Target: a density of 3.17 g/cm³ ± 0.01 g/cm³ for Na6BiP (R-3m). The setting varied is biaxial strain in the (0001) plane, and each run is a PBEsol calculation in VASP. The available settings are limited to 0, +1.2, +2.4 and +3.6 %.

A first calculation at 0 % returns 3.24 g/cm³. The current value is too high, and stretching a crystal usually lowers its density. The search therefore continued with +1.2 %, which produced 3.17 g/cm³. The result at +1.2 %, 3.17 g/cm³, is within tolerance. In total, two runs were needed.